# Search among crystals that contain gallium for a given minimum direct gap

Candidates are 11 crystals that contain gallium. Want minimum direct gap at 0.7 eV, within 0.1 eV. LDA in CP2K 2026.2, one at a time. Structures were relaxed beforehand with a different method, PBEsol.

Each candidate's mean atomic mass is already available. Here it is.

```
candidate,mean atomic mass (u)
Ga3InN4 (P-4m2),48
Al2Ga3AsP4 (Cm),46
Al6GaInN8 (Pm),29
Y2VGaO7 (Cm),37
ScAlGaInN4 (Imma),39
AlGaO3 (Cm),29
ScAlGa2N4 (Pm),33
Al3GaO6 (R3),25
Al4GaInN6 (P3m1),31
Ga3Fe (P4_2/mnm),66
Al2GaInP4 (R3m),45
```

Among crystals that contain gallium, earlier results link a higher mean atomic mass to a smaller minimum direct gap in most cases. The choice follows this.

AlGaO3 first. Result: 3.2 eV. Too high. Next comes Ga3InN4, whose mean atomic mass is higher at 48 u. Its result is 0.9 eV. The value is too high. With a higher mean atomic mass of 66 u, Ga3Fe is next and gives 0.6 eV. This is the one. We stop here.